The question was at which strain along [100] under uniaxial stress the mean nearest-neighbour distance of Hf2VPtSi4 (Pm) would reach 2.539 Å, within 0.001 Å, and we answered it with PBEsol calculations in SIESTA 5.4.2. Only the settings -1, 0, +1 and +2 % are admissible for the calculations.

To begin with we ran at +1 %, and the result was 2.532 Å. At this point the value was too low. We knew that stretching a crystal usually moves its atoms apart, so we moved to +2 %, which gave 2.539 Å. That was within the tolerance, so we stopped there.